**Screening crystals that contain germanium for a target minimum direct gap**

Among 14 crystals that contain germanium, we seek one whose minimum direct gap equals 0.546 eV within 0.100 eV, evaluating the candidates one after another with SCAN in VASP. The calculations start from structures that had already been relaxed with PBEsol. The table below gives the known mean atomic mass of each candidate.

```
candidate,structure,mean atomic mass (u)
GeO2,I4_1/amd,35
Hf2SiGeO8,Pm,49
Si2Ge3SnN8,Pm,36
BaGeCO,P3m1,59
MgGeS3,R-3,39
Ru4Si3Ge,R3,70
Si7Ge,P-4m2,34
TiGeO4,P2_1/c,31
Si2GeN4,Pm,26
Si5GeN8,R-3m,23
Si5GeN8,Pm,23
Si5Ge,Imm2,36
Si3Ge4Sn,P-4m2,62
SiGeSn2O6,R3,43
```

The choice of candidates was guided by earlier results for crystals that contain germanium, in which a higher mean atomic mass mostly came with a smaller minimum direct gap.

Starting with Si5GeN8 (R-3m), the calculated minimum direct gap is 2.961 eV. This is too high, so a crystal with a higher mean atomic mass comes next: Hf2SiGeO8, whose mean atomic mass is 49 u. It gives 3.135 eV. Against the rule of thumb, the step to Hf2SiGeO8 moved the result away from the target. The mean atomic mass is therefore not all that matters, and we carry on. With the result too high, the search moves to Si3Ge4Sn, whose mean atomic mass of 62 u is higher, and obtains 0.489 eV. This crystal therefore meets the target of 0.546 eV, which completes the search after three runs.